Biaxial strain in the (0001) plane as a handle on the density of SiSe2 (CdI2 type)

Task: find the biaxial strain in the (0001) plane at which the density of SiSe2 (CdI2 type) reaches 4.57 g/cm³, within 0.01 g/cm³. Each trial is an rVV10 calculation in Quantum ESPRESSO. Keep in mind that calculations are possible at 0, +0.75, +1.5 and +2.25 % only.

We start at +1.5 % and obtain 4.53 g/cm³. So far the result is too low, and it is known that stretching a crystal usually lowers its density. The search therefore continues with 0 % and obtains 4.62 g/cm³. Drawing a straight line through the last two results gives an estimate of about +0.83 %. We run at +0.75 %, the nearest available setting, and get 4.57 g/cm³. The target of 4.57 g/cm³ is now met within the tolerance, and the search is complete.